This search fixes the share of Os replaced by Fe for which In3Os (P4_2/mnm) reaches a lattice parameter a of 6.78 Å, give or take 0.01 Å. Calculations: PBEsol, VASP. The only settings we can calculate are 0, 25, 50 and 100 %.

The run at 25 % gives 6.94 Å.

Too high so far, and the direction is unclear from a single run. We add a run at 100 %: 6.78 Å. That lies close enough to 6.78 Å, and the search ends after two runs.